Candidates among crystals of space group P-3m1 for a set minimum direct gap

HSE06 calculations in VASP are run on 12 crystals of space group P-3m1, one at a time, until one shows a minimum direct gap of 1.6 eV within 0.1 eV. The calculations start from structures that had already been relaxed with PBE.

Known values of mean atomic mass for all candidates:

| candidate | mean atomic mass (u) |
|---|---|
| Sc2AlN3 | 26 |
| MoTe2O9 | 41 |
| SrZn2As2 | 74 |
| Y2O3 | 45 |
| Ba3CaNb2O9 | 52 |
| Cs4TaBiCl12 | 75 |
| Cs4BiSbCl12 | 72 |
| Mg2SiO4 | 20 |
| CdSn2S3 | 74 |
| NaLiTa2O4 | 57 |
| Mg2ZnO3 | 27 |
| Mg2CdN2 | 38 |

Earlier calculations on crystals of space group P-3m1 show mean atomic masses and minimum direct gaps mostly moving in opposite directions: a higher mean atomic mass tends to come with a smaller minimum direct gap. The search relies on this.

The search starts with CdSn2S3, which yields 0.6 eV. To raise the value, the next choice has a lower mean atomic mass: Ba3CaNb2O9, with 52 u, giving 4.3 eV. Drawing a straight line through the last two points gives a mean atomic mass of about 68 u for the target. Cs4BiSbCl12, with 72 u, is the nearest remaining candidate and gives 1.6 eV. That matches the target of 1.6 eV, and the search among the crystals stops here.